### Lattice parameter a of Sc2CdSnO6 (P-6m2) as a function of pressure

For Sc2CdSnO6 (P-6m2), the pressure is varied until the lattice parameter a is within 0.0020 Å of 3.5400 Å. All runs use r2SCAN in VASP 6.6.1. The data set contains runs at 0, 3, 6 and 9 GPa and at no other settings.

A first calculation at 6 GPa gives 3.5186 Å. 3 GPa is chosen next. The value so far is too low, and pressure usually shortens the lattice parameters. The run with 3 GPa gives 3.5306 Å. From the last two points, a straight line predicts the target at about 0.7 GPa. Running at 0 GPa, the nearest available value, gives 3.5413 Å. This is within the tolerance, and the search ends.